Aim: find the biaxial strain in the (0001) plane at which Ge3N4 (P6_3/m) has a band gap of 1.303 eV (tolerance 0.040 eV). Method: WC, run in SIESTA. The crystal structures used here come from relaxations done with PBEsol. We are restricted to -1.2, 0, +1.2 and +2.4 %. Any other setting cannot be run.

Starting at +1.2 % gives 1.593 eV. Result above target, direction not yet known. A further run at 0 % gives 1.876 eV. A straight line through the last two runs reaches the target at about +2.4 %. Nearest available setting is +2.4 %, which gives 1.276 eV. This is close enough to 1.303 eV, so the search ends here, after three runs.